We want to find the biaxial strain in its plane that brings the electron affinity of ZnCl2 (single layer) to 3.409 eV, within 0.020 eV. The electron affinity is calculated with PBE+D3(BJ), using GPAW. All calculations used structures that had been relaxed beforehand with PBE. Runs are possible at -2, -1, 0, +1 and +2 % and at no other setting.

We start at -2 %, which gives 3.035 eV. The starting setting sat at the edge of what is available, and the value it produced is too low. That leaves only settings on one side. Running -1 % next gives 3.154 eV. From the last two runs, a linear estimate places the target near +1.1 %. The run at +1 %, the nearest available setting, gives 3.397 eV. This is within the tolerance, so the search ends here after three runs.